We search 9 crystals that contain phosphorus for one with a minimum direct gap of 2.288 eV to within 0.030 eV. Candidates are calculated one after another using HSE06@PBE in GPAW. All structures used here were relaxed beforehand with PBE.

The table below lists the known mean atomic mass of every candidate.

\begin{tabular}{lrr}
\hline
candidate & structure & mean atomic mass (u) \\
\hline
Al3InP4 & Amm2 & 39.96 \\
Al2GaAs2P & Imm2 & 50.75 \\
AlGa4As4P & Cm & 63.65 \\
Al2Ga2AsP3 & Fmm2 & 45.16 \\
Ga7InAs3P5 & Cm & 61.41 \\
GaAlP2 & R3m & 39.66 \\
CdHgPCl & Pmm2 & 94.86 \\
K3GaP2 & C2/c & 41.49 \\
Al4SbAsP2 & Cm & 45.82 \\
\hline
\end{tabular}

The choice of the next candidate follows a tendency seen in earlier results for crystals that contain phosphorus, where a higher mean atomic mass mostly goes with a smaller minimum direct gap.

We start with GaAlP2, which gives 2.550 eV.

Since the result is too high, the next candidate should have a higher mean atomic mass. We choose Al2GaAs2P, with 50.75 u, and obtain 2.308 eV.

The search thus ends with this crystal, which meets the target within the tolerance.